Using the unnamed code with PBEsol, 11 crystals that contain aluminium are screened one at a time for a band gap of 3.91 eV, within 0.20 eV.

Earlier calculations give the volume per atom for every candidate, as listed below.

```
candidate    structure  volume per atom (Å³)
Ga3AlN4             Cm                 11.14
AlN              Pm-3n                 12.72
Al3Cu2              Cm                 14.50
AlN                 P1                 10.46
AlN               R-3m                  8.27
Al2GaN3             Cm                 10.77
ScAl              Cmcm                 19.65
AlGa3O6             R3                  9.41
AlIn2N3         Cmc2_1                 13.55
AlP        zinc blende                 20.46
ScAl3N4             Cm                 11.33
```

Within crystals that contain aluminium, the volume per atom and the band gap have tended to move in opposite directions: those with a larger volume per atom mostly have a smaller band gap. This informs the choice.

Al3Cu2 was calculated first and gives 0.00 eV. That is too low, so a crystal with a smaller volume per atom is next: AlN (R-3m), with a volume per atom of 8.27 Å³. It gives 3.96 eV. The crystal meets the requirement, so no further candidates are checked. Total: two runs.